At which biaxial strain in the (100) plane does the volume per atom of Sr2HfRuO6 (C2/m) reach 13.037 Å³, within 0.040 Å³? This was determined by r2SCAN calculations in VASP. The available settings are limited to -2, -1, 0, +1 and +2 %.

A first calculation at 0 % gives a value of 12.871 Å³.
So far the value is too low. It is known that stretching a crystal usually gives it more volume. The search therefore continues with +2 %, and the result is 13.220 Å³.
Fitting a straight line to the two most recent points suggests about +1.0 %. The closest setting that can be used is +1 %, where the result is 13.037 Å³.
This result is close enough to the target, within the stated tolerance, and the search ends at this point.